Identifying a crystal of suitable minimum direct gap among crystals of three elements

The search covers 9 crystals of three elements and seeks a minimum direct gap of 3.346 eV, within 0.100 eV. The minimum direct gap of each candidate is calculated separately with LDA in SIESTA 5.4.2. Before these calculations, all structures were relaxed with PBEsol. The table below lists each candidate together with its mean atomic mass, which is known beforehand.

| candidate | mean atomic mass (u) |
|---|---|
| SiGe5C6 (P31m) | 38.6 |
| Al2BN3 (P6_3mc) | 17.8 |
| LiNbO3 (R3c) | 29.6 |
| InSbSe3 (Cc) | 94.7 |
| Al4SiO8 (C2/m) | 20.3 |
| Ga2SeS (Pmn2_1) | 62.6 |
| Ba2PbO4 (I4/mmm) | 78.0 |
| ScGaO3 (R3c) | 32.5 |
| TiGeO4 (Cmmm) | 30.7 |

For crystals of three elements, earlier results indicate that the mean atomic mass and the minimum direct gap mostly move in opposite directions: a higher mean atomic mass tends to accompany a smaller value of minimum direct gap. The choice of candidates follows this. The search starts with Ba2PbO4, whose minimum direct gap comes out as 1.657 eV. Because the result is too low, SiGe5C6 is calculated next. Its mean atomic mass of 38.6 u is lower, and it yields 0.719 eV. Against the rule of thumb, the result for SiGe5C6 lies further from the target. The mean atomic mass alone does not determine the outcome, so the search proceeds. To raise the value, the next candidate is Al2BN3, with a lower mean atomic mass of 17.8 u. Its result is 4.807 eV. A straight line through the previous two results reaches the target at a mean atomic mass of about 25.2 u. Calculating LiNbO3, the closest remaining candidate at 29.6 u, gives 3.388 eV. This crystal fulfils the condition, which concludes the search.